### Pt2Si (I4/mmm): finding the pressure that gives a chosen volume per atom

The target is a volume per atom of 15.365 Å³ for Pt2Si (I4/mmm), to within 0.020 Å³. Runs with r2SCAN in GPAW at different values of the pressure are used to locate it. Only the settings 0, 2.5, 5 and 7.5 GPa were available for the runs.

At 0 GPa, the starting point, the result is 15.551 Å³.

With the value too high, the choice of the next setting follows from the fact that pressure lowers the volume per atom. Accordingly, 2.5 GPa is tried next, and it yields 15.379 Å³.

The search is therefore complete after two runs.